For Co2PF (R-3m), the pressure is sought at which the lattice parameter c comes to 19.380 Å, with a tolerance of 0.005 Å. The runs are PBEsol calculations performed in VASP. Runs can be performed at 0, 2, 4 and 6 GPa and at no other settings.

The first run, at 0 GPa, gives 19.483 Å.

The current value is too high. It is known that pressure usually shortens the lattice parameters. The search therefore moves to 2 GPa, which yields 19.449 Å.

From a linear estimate based on the last two runs, the target lies at about 6.1 GPa. The next run is therefore made at 6 GPa, the nearest available setting, and gives 19.383 Å.

This value meets the target of 19.380 Å within the tolerance, and no further run is needed.